## Matching a wanted effective electron mass among crystals that contain antimony

We search 14 crystals that contain antimony for an effective electron mass of 0.05 mₑ, allowing a deviation of 0.01 mₑ. The calculations, one candidate at a time, use r2SCAN in the unnamed plane-wave code. Earlier calculations already give the band gap for each candidate, as listed in the following table.

```
candidate       structure  band gap (eV)
Al2GaCd3Sb3Te3         Cm           1.04
Al3InSb2P2            R3m           0.90
Cd2Sb2O7             C2/m           1.54
ScAlSb2O6             R3m           3.72
Ga3SbN4                Cm           0.60
Cs2AgSbCl6          Fm-3m           1.64
Al4Sb3As            P-43m           1.15
Al2GaInSb4           Pmm2           0.77
AlGa2In2Sb5         I-4m2           0.42
Al5Sb4As              R3m           0.83
GaCdSbSe              R3m           0.57
AlGa2InSbAs3           Cm           0.72
Al2In4SbAs3P2          P1           0.77
YBiSbBrO4          I4/mmm           1.41
```

Among crystals that contain antimony, earlier results show that the effective electron mass is mostly larger when the band gap is larger, which gives us a sensible order in which to test the candidates.

1. We start with Cs2AgSbCl6, whose effective electron mass comes out as 0.36 mₑ.
2. Since we are above the target, the next candidate should have a smaller band gap. We choose AlGa2In2Sb5, whose band gap is 0.42 eV, and get 0.03 mₑ.
3. A straight line through the last two results puts the target at a band gap of about 0.49 eV. Of the candidates left, GaCdSbSe is closest, at 0.57 eV. It gives 0.05 mₑ.

This crystal is therefore the one we were looking for, and the search ends here.